Using LAK in VASP, we search 8 crystals that contain gold for one with an effective electron mass of 0.256 mₑ, allowing a deviation of 0.010 mₑ. Candidates are calculated one at a time. The crystal structures were relaxed beforehand with r2SCAN, a different method from the one used for these calculations. We start from the band gap of each candidate, which earlier calculations have already provided:

| candidate | structure | band gap (eV) |
|---|---|---|
| NaAuC2N2 | R-3 | 1.97 |
| K4AgAuBi2 | C2/m | 1.13 |
| K2AuSbCl6 | Fm-3m | 0.57 |
| K2ScAuCl6 | Fm-3m | 2.46 |
| K2InAuCl6 | Fm-3m | 0.33 |
| CsAuC2N2 | R-3 | 3.66 |
| ScAuC | P6_3mc | 0.53 |
| Au3AsSe3 | R3c | 1.54 |

In earlier results for crystals that contain gold, the band gap and the effective electron mass mostly rise together, so a larger band gap points to a larger effective electron mass. This guides the choice.

For CsAuC2N2, the first candidate, the calculated effective electron mass is 0.724 mₑ.

The value lies above the target. We therefore choose a crystal with a smaller band gap, namely ScAuC (0.53 eV), which gives 0.326 mₑ.

Since the result is above the target, we look for a smaller band gap. K2InAuCl6, at 0.33 eV, gives 0.251 mₑ.

This result meets the tolerance, so this crystal is the one we wanted.